The goal is a strain normal to the plane of 1.09 % for Sn2SeS (Pmn2_1), give or take 0.10 %. The question is what biaxial strain in the (010) plane gets there. We use rev-vdW-DF2 calculations in VASP to find out. Runs were possible at a fixed set of settings only. These were -2, -1, +1 and +2 %.

The search begins at -1 %, with a result of 0.50 %.

The current value is too low. Here the physics helps, since a crystal that is stretched in a plane usually gets thinner across it. The next setting is therefore -2 %. It gives 1.03 %.

That is within the tolerance, and the search ends.